### Screening crystals that contain cadmium by volume per atom

Which of 10 crystals that contain cadmium has a volume per atom of 10.19 Å³, within 0.60 Å³? The volume per atom is calculated for one candidate at a time, with MACE-MPA-0 in MACE. The table lists the known mean atomic mass of each candidate:

| candidate | structure | mean atomic mass (u) |
|---|---|---|
| MgZn2CdSi2O8 | C2/m | 32 |
| ZnCd3O4 | P-6m2 | 58 |
| Zn2CdTe2S | Cm | 88 |
| Ba2CdN2 | I4/mmm | 83 |
| Li2CdSiTe4 | I-4 | 83 |
| Sc2CdSe4 | P-42m | 74 |
| Cd2AsI | P-6m2 | 107 |
| Cs2CdSe2O6 | R-3m | 57 |
| SrDyCdSbO6 | F-43m | 58 |
| Ba2CdOsC6 | Fm-3m | 65 |

A rule from earlier results applies to crystals that contain cadmium. Those with a higher mean atomic mass mostly have a larger volume per atom. So the mean atomic mass guides the choice.

The first candidate is ZnCd3O4. Its volume per atom comes out at 15.17 Å³. Too high. We move to a lower mean atomic mass and pick MgZn2CdSi2O8 (32 u). The result is 10.58 Å³. That is close enough to 10.19 Å³. The search ends after two runs.